Here the aim is to find, among 10 crystals of four elements, one with a transverse speed of sound of 3.30 km/s, within 0.05 km/s. The calculations use MACE-MPA-0 in MACE 0.3.16 and cover one candidate at a time. The mean atomic mass is already known for all candidates. It is given in the table below.

```
candidate   structure  mean atomic mass (u)
La2AlRuO6       Fm-3m                 50.19
LaLuBiP           R3m                138.46
NaSrIn3P4       P-43m                 64.33
Zr3Hf3N4O6         Cm                 60.07
Zr4TeS3O4          R3                 54.39
AlGa3Au4O8      P-3m1                 72.00
Ba2SiGeO6        P2_1                 47.14
LuAlGa2O6          R3                 43.74
CsYHf2O6       P4/mmm                 67.48
AlGaW4C2        P-6m2                107.01
```

For crystals of four elements, a higher mean atomic mass mostly goes with a lower transverse speed of sound. The search uses this as a guide.

1. The first calculation is for NaSrIn3P4. Its transverse speed of sound is 1.66 km/s.
2. Since this is too low, LuAlGa2O6 is chosen next. Its mean atomic mass, 43.74 u, is lower. It gives 3.32 km/s.

The value is close enough to 3.30 km/s. This crystal is therefore the answer.